At what biaxial strain in the (11-20) plane does the volume per atom of Gd2SO2 (P-3m1) reach 17.130 Å³, within 0.020 Å³? We answer this with calculations using PBEsol in VASP 6.6.1. Only the following settings are available for runs: 0, +0.75, +1.5 and +2.25 %.

We begin at 0 % and obtain 16.671 Å³. Our current result is too low. We know that stretching a crystal usually gives it more volume, and this tells us to move to +1.5 %. There the value is 16.967 Å³.

From a straight line through the last two points we estimate +2.33 %. The closest setting available is +2.25 %, giving 17.118 Å³. Since this is within the tolerance, the search is finished after three runs.